### Which of the crystals of space group I-4 meets the mean nearest-neighbour distance target

Among 12 crystals of space group I-4, one with a mean nearest-neighbour distance of 2.316 Å, within 0.030 Å, is sought. Each candidate gets its own PBEsol calculation in VASP 6.6.1. Each candidate is listed with its mean atomic mass, which is already known.

```
candidate,mean atomic mass (u)
La8SnPb5,162
MgAg2GeS4,55
YV2BiO8,44
Ti2SiGeO8,27
ZnBeGe2N4,34
ZnIn2S4,60
MgCd4O5,55
GaInHgSe4,100
InCdAgSiSe4,85
LiIn2AgS4,59
NaBeAgSnSe4,72
NaAl2AgSe4,63
```

Guide for the choice: in earlier results for crystals of space group I-4, mean atomic mass and mean nearest-neighbour distance mostly rise together, a higher mean atomic mass with a larger mean nearest-neighbour distance. YV2BiO8 is calculated first and gives 1.836 Å. That is below the target, so the next candidate should have a higher mean atomic mass: InCdAgSiSe4, whose mean atomic mass is 85 u. It gives 2.622 Å. A straight line through the last two results puts the target at a mean atomic mass of about 69 u. Of those left, NaBeAgSnSe4 comes nearest (72 u) and gives 2.401 Å. Linear estimate from the last two results: a mean atomic mass of about 67 u. Next is NaAl2AgSe4 (63 u), the closest left, with 2.475 Å. Contrary to the rule of thumb, NaAl2AgSe4 moved away from the target, so the mean atomic mass is not all that matters. The search continues. Since the value is too high, MgAg2GeS4 is tried next for its lower mean atomic mass of 55 u. It gives 2.329 Å. Found after five runs: this crystal is within the tolerance of the target value.